For CrMoSi2 (P2_1), we searched for the biaxial strain in the (001) plane that brings the density to 6.619 g/cm³, allowing a deviation of 0.010 g/cm³, using PBEsol as implemented in VASP. Runs are available at -2.4, -1.6, -0.8 and 0 % and at no other settings.

Our first calculation was done at 0 %. It yields 6.490 g/cm³.

The value so far is too low. Since stretching a crystal usually lowers its density, the next run moved to -0.8 %, which gave 6.556 g/cm³.

The linear estimate based on the last two runs is about -1.56 %. Running at -1.6 %, the nearest setting on offer, gives 6.621 g/cm³.

The result falls within the tolerance, so this setting is the one we keep.